For Si5GeN8 (I-4), the biaxial strain in the (100) plane was varied to bring the mean nearest-neighbour distance to 1.768 Å, within 0.001 Å. Each run was a PBE calculation in VASP. Because runs were possible at 0, +0.75, +1.5 and +2.25 % only, the search was restricted to this set of settings.

I started at +0.75 %, which gave 1.761 Å.

At this point the value was too low. From physics, stretching a crystal usually moves its atoms apart. Following this, +1.5 % was run next and gave 1.765 Å.

A linear estimate based on the last two runs gave about +2.06 %. The run at the nearest available setting, +2.25 %, gave 1.768 Å.

As this was close enough to 1.768 Å, the search was finished.